Calculations with PBEsol0 in PySCF 2.15.1, one candidate at a time, are used to find which of 14 crystals that contain arsenic has a band gap of 1.729 eV, allowing 0.090 eV. The geometry of each crystal came from an earlier relaxation with PBE, a method other than the one used for the values here.

The table below lists the mean atomic mass of each candidate, which is already known.

| candidate | structure | mean atomic mass (u) |
|---|---|---|
| Ga2AsP | P-4m2 | 61.34 |
| In4SbAsP2 | Pmm2 | 89.74 |
| In2SbAs | P3m1 | 106.58 |
| Al3SbAs2 | P3m1 | 58.76 |
| AlGaInAs3 | P3m1 | 72.72 |
| Al4SbAs2P | Cm | 51.31 |
| AlAs | wurtzite | 50.95 |
| Al3As2P | P3m1 | 43.63 |
| Al4As3P | Amm2 | 45.46 |
| Al3InAs4 | Amm2 | 61.93 |
| GaInAs2 | P3m1 | 83.60 |
| Ga4As3P | Amm2 | 66.83 |
| Al4SbAs3 | Cm | 56.81 |
| AlAs | zinc blende | 50.95 |

Past results for crystals that contain arsenic suggest that a higher mean atomic mass mostly comes with a smaller band gap. The search leans on that tendency when picking candidates. The first candidate is Al4As3P, and its band gap comes out at 2.724 eV. That is too high, so the next candidate should have a higher mean atomic mass: Ga4As3P, with 66.83 u. It gives 1.726 eV. That is within the tolerance, so this crystal is the one the search was looking for, found after two runs.